Finding the right pressure for a target mean nearest-neighbour distance of Ge11Sn5 (P3m1)

Using r2SCAN in VASP, we search for the pressure that gives Ge11Sn5 (P3m1) a mean nearest-neighbour distance of 2.5009 Å, within a tolerance of 0.0020 Å. Keep in mind that the runs are limited to 0, 1, 2 and 3 GPa.

We start at 3 GPa and get 2.4902 Å. So far the result is too low. We know that pressure usually brings the atoms closer together. That points us to 2 GPa, and this run gives 2.5016 Å. That meets the target, so we stop after two runs. If we interpolate between the runs, the value hits 2.5009 Å exactly at roughly 2.06 GPa.